Strain along [0001] under uniaxial stress that gives Ti2AlW2C3 (P3m1) the wanted transverse strain

For Ti2AlW2C3 (P3m1), the transverse strain depends on the strain along [0001] under uniaxial stress. This search finds the strain along [0001] under uniaxial stress that gives a transverse strain of -0.29 %, within 0.04 %. The calculations are done with PBE in VASP 6.6.1. Only the settings -2, -1, +1 and +2 % are available for runs.

The first run is at -2 %. It gives 0.46 %. The current value is too high. It is known that a crystal that is stretched in one direction usually shrinks across it. The search therefore moves to +1 %, which gives -0.21 %. The change moved the value toward the target without reaching it. The next run continues in the same direction, at +2 %. It gives -0.40 %. For +1 % and +2 %, the two results lie on opposite sides of -0.29 %. These settings are neighbours, so no setting in between can be tried. Neither result is within the tolerance. The closer one is -0.21 %, from +1 %. Linear interpolation gives an estimate of about +1.4 %.